Calculations at the PBEsol0 level with VASP 6.6.1 were used to find the pressure for which the band gap of Li2CuCl3 (P-3m1) equals 5.42 eV to within 0.04 eV. Prior to these calculations, all structures were relaxed at the PBEsol level. The search is limited to the values 0, 3, 6 and 9 GPa, at which calculations can be performed.

The search was started at 6 GPa, where 5.67 eV was found. As the result exceeded the target and one run does not indicate the direction, a second calculation was performed at 9 GPa, yielding 5.89 eV.

The target is reached at about 2.6 GPa according to a straight line through the last two results. At 3 GPa, the closest available setting, 5.44 eV was found. This result agrees with the target within the tolerance, so that no further runs were required.